The question is which of 15 crystals that contain cadmium has a volume per atom of 11.487 Å³, within 0.900 Å³. Candidates were calculated one after another with r2SCAN using VASP.

Each candidate's mean atomic mass, known beforehand, is shown below.

| candidate | structure | mean atomic mass (u) |
|---|---|---|
| ZnGa4CdO8 | F-43m | 41.76 |
| CdCu2SnO4 | P-3m1 | 52.78 |
| MgCd2TeS2 | Cc | 73.47 |
| Cd5Hg3SeS7 | P3m1 | 91.70 |
| Cd3Hg2Te5 | R3m | 137.64 |
| Zr10ZnCdPb6 | P-31m | 129.62 |
| Mg2CdH6 | Fm-3m | 18.56 |
| BaCd2P2 | P-3m1 | 84.82 |
| Ti3ZnCdO8 | R3m | 34.57 |
| ZnBeCdSe3 | P3m1 | 70.62 |
| LiCdCl3 | cubic perovskite | 45.14 |
| Cd5Te3Se2 | Cm | 110.28 |
| CeCdCuO4 | I4mm | 54.30 |
| Cd4Te3S | Cm | 108.06 |
| CdSiP2 | P-4m2 | 50.61 |

The selection was guided by earlier results for crystals that contain cadmium, in which a higher mean atomic mass is mostly accompanied by a larger volume per atom.

First, MgCd2TeS2 was calculated, yielding a volume per atom of 27.400 Å³. The target having been exceeded, Mg2CdH6 was chosen for its lower mean atomic mass of 18.56 u. Its calculation gave 9.310 Å³. The two most recent results, joined by a straight line, point to a mean atomic mass of roughly 25.17 u. Ti3ZnCdO8, with 34.57 u, is the nearest remaining candidate, and its calculation gave 12.043 Å³. This crystal was therefore identified as the one sought, after three runs.